We look among 13 crystals that contain tin for one with a mean nearest-neighbour distance of 2.62 Å, within 0.04 Å. The mean nearest-neighbour distance is calculated with rev-vdW-DF2 in VASP, one candidate after another.

Before the search begins, the mean atomic mass is known for all candidates. The values are listed below.

```
candidate          mean atomic mass (u)
Si2SnC3 (P3m1)                       35
Hg2SnTeSe2 (P3m1)                   134
BaSnBr2O2 (P4mm)                     75
GeSnTe2 (Pmc2_1)                    112
GeSnO2 (Pmn2_1)                      56
HgGe2SnTe5 (P3m1)                   123
SnPbSeS (Pm)                        109
SnS2 (R-3m)                          61
Si7SnC4 (P3m1)                       30
Sn2TeSe (P4mm)                      111
GeSn3O4 (P2_1)                       62
SnTe (NiAs type)                    123
ZnGe2SnTe5 (P3m1)                   107
```

We know from earlier results that, within crystals that contain tin, a higher mean atomic mass usually comes with a larger mean nearest-neighbour distance, and we let this guide the choice. The first candidate is GeSnTe2. Its mean nearest-neighbour distance is 2.84 Å. The result lies above the target, and we therefore turn to a crystal with a lower mean atomic mass: ZnGe2SnTe5, whose mean atomic mass is 107 u. It gives 2.89 Å. Here the rule of thumb fails, since ZnGe2SnTe5 lies further from the target than before. Other factors besides the mean atomic mass play a part, and the search continues. To bring the value down, the next candidate is BaSnBr2O2, with a lower mean atomic mass, namely 75 u. Its result is 2.59 Å. This is close enough to the target of 2.62 Å, so this is the crystal we set out to find.